The task is to find, among 16 crystals that contain vanadium, a crystal whose transverse speed of sound lies within 0.100 km/s of 2.476 km/s. Candidates are calculated one after the other with PET-MAD-S 1.6 in UPET 0.3.1. The table below collects the volume per atom of the candidates, as found in earlier calculations.

```
candidate,structure,volume per atom (Å³)
TiVGe2,Pmmm,15.1
LaLuV2O8,I-4m2,13.9
VGe2B,P3m1,15.1
TaVP2,Pmm2,14.5
BiVO4,Cmmm,12.8
VWSi2,Pmmm,13.4
VWGe4,C2/m,14.7
VCdAsO6,P-1,12.0
Hf2NbVN4,P-6m2,10.5
Nb2V2CN3,Cmmm,10.0
NbVP2,Imm2,14.7
V2SiS2N2,P-6m2,11.5
HfNb2VN4,P-6m2,10.4
NbVCN,P3m1,9.9
V2SeS,Imm2,14.4
NbV5Sn2,P-4m2,15.6
```

Since earlier results for crystals that contain vanadium show that those with a larger volume per atom mostly have a lower transverse speed of sound, the volume per atom of each candidate offered a guide to where its transverse speed of sound would lie.

The search starts with V2SiS2N2, which gives a transverse speed of sound of 5.514 km/s.

This is above the target, and NbV5Sn2 is chosen next for its larger volume per atom of 15.6 Å³. It yields 2.471 km/s.

This matches the target of 2.476 km/s, so the search stops with this crystal.